Setting the volume per atom of Zn2Hg4Te3Se3 (Pm) by varying the share of Se replaced by S

The question is which share of Se replaced by S gives Zn2Hg4Te3Se3 (Pm) a volume per atom of 28.8 Å³, with a tolerance of 0.1 Å³. PBEsol calculations in VASP settle it. Only the settings 0, 33.3, 66.7 and 100 % are available for calculation, and no values in between can be run.

First, 100 %: the run gives 27.5 Å³. The opening run, at the extreme setting, gave a value below the target. That leaves settings on a single side, and 33.3 % came next, with a result of 28.8 Å³. Since the result is within the tolerance, the search ends.